**Which of the crystals that contain aluminium meets a target transverse speed of sound**

Among 12 crystals that contain aluminium, which one reaches a transverse speed of sound of 2.84 km/s, within 0.10 km/s? Calculations with PET-MAD-S 1.6+D3(BJ) in UPET 0.3.1 go through them one at a time.

Earlier calculations already give the volume per atom of each candidate:

```
candidate      structure  volume per atom (Å³)
AlIn4As5             R3m                  26.9
Al4Cu4Te3SeS4         P1                  21.5
AlIn2As2P             Cm                  25.2
Sc3Al4InN8          R-3m                   9.8
Al3AsP2               Cm                  21.0
Al2InBi3           I-4m2                  33.7
Sc2AlIn3N6            Cm                  14.2
YSc3Al4N8           R-3m                  10.1
Al2GaB3P6             Cm                  15.6
Al2GaIn2Sb5         Imm2                  30.9
Al4As3P            P-43m                  22.0
AlGa2As3          Cmc2_1                  22.5
```

In earlier results for crystals that contain aluminium, a lower transverse speed of sound mostly came with a larger volume per atom, so the volume per atom serves as a guide.

The first candidate is Al3AsP2, with a transverse speed of sound of 4.00 km/s.

The result is above the target. Moving to a larger volume per atom, we try AlIn4As5 (26.9 Å³), which gives 2.25 km/s.

A straight line through the last two results puts the target at a volume per atom of about 24.9 Å³. Of the crystals left, AlIn2As2P comes nearest, at 25.2 Å³, and gives 2.56 km/s.

The last two results, taken on a straight line, suggest a volume per atom of roughly 23.7 Å³. Nearest to that among the rest is AlGa2As3 (22.5 Å³), giving 2.89 km/s.

This crystal fits the target, and the search ends here.